## Determination of the pressure that gives ReMoTe4 (P-6m2) the required volume per atom

The aim is to find the pressure at which the volume per atom of ReMoTe4 (P-6m2) reaches 23.3 Å³, within 0.1 Å³. This is determined by calculations with rev-vdW-DF2 in VASP 6.6.1. The set of admissible settings is restricted to 0, 2, 4 and 6 GPa.

An initial calculation at 6 GPa yields 22.6 Å³. With the value too low, the relation that pressure lowers the volume per atom determines the side on which to continue. The run at 4 GPa returns 23.3 Å³. The result matches the target within the tolerance, and the workflow stops after two runs.